Looking through films with (100) faces for a crystal with a given ionisation energy

Which of 12 films with (100) faces has an ionisation energy of 6.153 eV, within 0.090 eV? We calculate the ionisation energy one candidate at a time with r2SCAN in GPAW. The geometries used here come from an earlier relaxation with PBEsol. The table below lists the band gap for every candidate, taken from earlier calculations.

```
candidate       crystal structure              film  band gap (eV)
Si5C(100)                   I-4m2   3.6 Å, H-capped            1.1
KCu3S2(100)                  C2/m            13.2 Å            0.4
Al5As4P(100)                 Imm2             4.0 Å            2.3
Si3Ge(100)                 Pmn2_1  11.6 Å, H-capped            1.2
HfTiO4(100)                 I-4m2             7.8 Å            3.5
AlGa2As2P(100)              I-4m2             7.9 Å            1.4
BaLiGaP2(100)               I-4m2             7.9 Å            0.1
Al2GaP3(100)                I-4m2             3.9 Å            2.5
Si5Ge(100)                  I-4m2   5.8 Å, H-capped            1.7
Ga2InP3(100)                 Imm2             7.9 Å            1.5
Ga3As2P(100)                 Imm2             7.9 Å            1.3
Al2GaP2N(100)                Imm2             9.0 Å            1.2
```

Earlier results give us a hint for films with (100) faces. Those whose band gap is larger mostly have an ionisation energy that is higher, so we pick candidates with that in mind.

The search begins with AlGa2As2P(100), which gives 5.479 eV. Too low. We move to Al5As4P(100), whose band gap is larger at 2.3 eV, and get 5.978 eV. The last two results, joined by a straight line, call for a band gap of about 2.6 eV. We take Al2GaP3(100), the nearest remaining match at 2.5 eV, and get 6.146 eV. This is close enough, so the search ends with this crystal after three runs.